For 11 films that contain tungsten, the density of states near the Fermi level is computed one by one with r2SCAN using VASP, until a value of 0.813 states/eV per atom within 0.020 states/eV per atom is found. For each candidate, the mean nearest-neighbour distance from earlier calculations is given in the table below.

\begin{tabular}{lrrr}
\hline
candidate & crystal structure & film & mean nearest-neighbour distance (Å) \\
\hline
HfWO4(010) & Cmmm & 6.9 Å & 1.9561 \\
CuPt2W(110) & P4/mmm & 3.9 Å & 2.6031 \\
AgW3(010) & Immm & 8.8 Å & 2.6610 \\
WMoSi3Ge(010) & Amm2 & 9.1 Å & 2.5319 \\
WMoN2(11-20) & P-6m2 & 5.7 Å & 2.0884 \\
WMo2(110) & I4/mmm & 8.9 Å & 2.6622 \\
AlRu2W(110) & Heusler & 6.4 Å & 2.5757 \\
IrWO4(010) & Cmmm & 6.7 Å & 1.9648 \\
TaW6(10-10) & R-3 & 3.4 Å & 2.5288 \\
W3Mo2(001) & C2/m & 5.0 Å & 2.5958 \\
TaWN2(100) & Imm2 & 7.2 Å & 2.1264 \\
\hline
\end{tabular}

For films that contain tungsten, a higher density of states near the Fermi level has mostly been found together with a larger mean nearest-neighbour distance in earlier results, and candidates are chosen on this basis. A first calculation is made for TaWN2(100), giving 0.453 states/eV per atom. The value falls short of the target. Next, AlRu2W(110) is chosen for its larger mean nearest-neighbour distance (2.5757 Å), and 0.503 states/eV per atom is obtained. Too low a value calls for a larger mean nearest-neighbour distance, and WMo2(110), with 2.6622 Å, is calculated next, yielding 0.809 states/eV per atom. The crystal looked for is thus identified, its result matching the target of 0.813 states/eV per atom.